Goal: among 13 crystals of space group P3m1 that contain carbon, find one whose shear modulus is 90.5 GPa within 5.0 GPa. Calculations use PET-MAD-S 1.6 in UPET, one crystal at a time. For each candidate, the formation energy is known from earlier calculations:

```
candidate,formation energy (eV/atom)
Hf2MoCN2,-1.27
HfTi2CN2,-1.70
Ti2VCN2,-1.49
Nb5MoB3C3,-0.54
Ta3MoC2,-0.57
Hf3Al2WC2,-0.61
SnPbC2,1.09
Nb4CS3,-0.87
SiPbC2,0.84
Si4SnPbC4,0.28
WSi3C4,-0.04
K2Sn2CS,0.03
Ta2VCN2,-1.05
```

Among crystals of space group P3m1 that contain carbon, formation energy and shear modulus mostly move in opposite directions: a higher formation energy tends to mean a lower shear modulus. This guides our choice.

1. First candidate: Hf2MoCN2, with 117.5 GPa.
2. Above target. Nb4CS3 has a higher formation energy, -0.87 eV/atom, and gives 89.9 GPa.

That matches 90.5 GPa. The search ends after two runs.